AuPt (WC type): volume per atom controlled by biaxial strain in the (0001) plane

For AuPt (WC type), the biaxial strain in the (0001) plane is sought at which the volume per atom equals 16.21 Å³ within 0.02 Å³. All runs use PBEsol in VASP 6.6.1. Runs exist for 0, +0.75, +1.5 and +2.25 % only.

Starting at +2.25 % yields 16.34 Å³. So far the result is too high, and stretching a crystal usually gives it more volume. The search therefore moves to +1.5 %, which gives 16.22 Å³. That result meets the target of 16.21 Å³ within the tolerance, so no further runs are needed.